### Finding the pressure that gives CaSe (rock salt) a target density

The study seeks the pressure at which CaSe (rock salt) has a density of 3.916 g/cm³, within 0.020 g/cm³. We run MACE-MPA-0 in MACE 0.3.16 to find it. Runs are available at 0, 1.5, 3 and 6 GPa and at no other setting.

Our first run uses 0 GPa and returns 3.708 g/cm³.

With the value too low, the study turns to the side that the physics favours, because pressure raises the density. It runs 1.5 GPa and obtains 3.814 g/cm³.

A straight line through the two latest points meets the target near 2.9 GPa. At 3 GPa, the closest available setting, we obtain 3.911 g/cm³.

That meets the target of 3.916 g/cm³ within the tolerance, and the search stops after three runs.